The aim was to find the pressure at which the effective hole mass of RbBr (rock salt) reached 1.288 mₑ, within 0.020 mₑ. This was done with r2SCAN calculations in VASP. Runs were possible at 0, 1, 2, 3 and 4 GPa and at no intermediate or further settings.

A first run was made at 0 GPa and gave 1.528 mₑ.
Since the first run was at the limit of the range and gave too high a value, every remaining candidate lay on one side of it. The following run used 2 GPa and returned 1.292 mₑ.
This met the target within the tolerance, which concluded the search.